**Which strain along [001] under uniaxial stress gives CrO3 (Ama2) the wanted transverse strain?**

Here I looked for the strain along [001] under uniaxial stress that gives CrO3 (Ama2) a transverse strain of −0.177 %, allowing a deviation of 0.040 %. All runs used PBE+D3(BJ) in GPAW 26.7.0. Keep in mind that we can only run the calculations at -1.5, -0.75, +0.75 and +1.5 %, so the answer has to be one of those settings.

I started at −0.75 %, which gives 0.201 %. The current result is too high, and a crystal that is stretched in one direction usually shrinks across it. Putting those two together, the next setting to try was +0.75 %. It gave −0.187 %.

This result is within the tolerance, which ends the search. By interpolation between the runs, the setting for exactly −0.177 % is about +0.711 %.